This search looks among 10 crystals that contain arsenic for a band gap of 0.8 eV within 0.1 eV. Candidates are taken one by one, and each is calculated with r2SCAN in VASP.

The formation energy of each candidate is known from earlier calculations and is listed in the table below.

| candidate | structure | formation energy (eV/atom) |
|---|---|---|
| Al8In2Sb4AsP5 | Cm | -0.4275 |
| Cs4As3Cl3 | Cm | -1.2625 |
| Ga6As5P | P3m1 | -0.4522 |
| Ga2InSbAs2 | P3m1 | -0.2742 |
| Ga2SbAs | P-6m2 | 0.0341 |
| AlGa3In2Sb2As4 | Cm | -0.3517 |
| Al2InB3As6 | Cm | -0.0191 |
| Al7Sb2As5 | R3m | -0.4882 |
| Sr3As2O8 | R-3m | -2.5489 |
| GaBAsP | Pmm2 | -0.1691 |

Earlier results for crystals that contain arsenic show that those with a higher formation energy mostly have a smaller band gap, and we use this to guide the choice. The first candidate is Ga6As5P, and its band gap comes out as 1.0 eV. Since the result is above the target, the next candidate should have a higher formation energy. We choose AlGa3In2Sb2As4 (-0.3517 eV/atom), which gives 0.3 eV. The value is too low. Al8In2Sb4AsP5, whose formation energy is lower at -0.4275 eV/atom, comes next and gives 0.8 eV. That is within the tolerance, so the search ends with this crystal.